Using HSE06 in VASP, I searched for the biaxial strain in the (010) plane that brings the minimum direct gap of Cu2SiSe3 (Cc) to 1.477 eV, within 0.009 eV. I took the crystal structures as relaxed with r2SCAN and did not relax them again. The available settings are -2.4, -1.6, -0.8 and 0 %. No runs are possible between or beyond these values.

I started at 0 %, which gave 1.420 eV. The first run, made at the limit of the available settings, produced a value that was too low. All remaining candidates therefore lay on one side of it, and of these I took -1.6 %, which gave 1.538 eV. A straight line through the last two runs reaches the target at about -0.77 %. The nearest setting available is -0.8 %, and it gave 1.478 eV. Since this lies within the tolerance, no further runs were needed. The search took three runs in total.

For reference, here are all of these runs in the order they were carried out.

| strain (%) | minimum direct gap (eV) |
|---|---|
| 0 | 1.420 |
| -1.6 | 1.538 |
| -0.8 | 1.478 |